The task here is to find the strain along [11-20] under uniaxial stress at which MgZnO2 (P3m1) has a volume per atom of 12.257 Å³, allowing 0.005 Å³ either way. The calculations use PBE in VASP 6.6.1. I can only run the calculation at the following settings: -2.25, -1.5, -0.75 and 0 %.

I begin at 0 %, which gives 12.285 Å³.

My result is too high at this point. Since stretching a crystal usually gives it more volume, the next setting should be −1.5 %. It gives 12.226 Å³.

A linear estimate based on the last two runs gives about −0.71 %. Since −0.75 % is the nearest setting available, I run it and find 12.257 Å³.

That is close enough to the target of 12.257 Å³, and I stop after three runs.